The minimum direct gap of SiGe3 (R-3m) is to reach 0.83 eV, within 0.01 eV, by choice of the shear strain between [11-20] and [1-100]. Runs use LAK in VASP. The structures used here were relaxed with PBE in advance. The available settings are limited to 0, +1.5, +3 and +4.5 %.

At 0 % the result is 0.97 eV. The result of the first run, made at an end of the range, is too high. Only settings on one side are left, and +3 % comes next, giving 0.83 eV. That is close enough to the target, so the search stops here.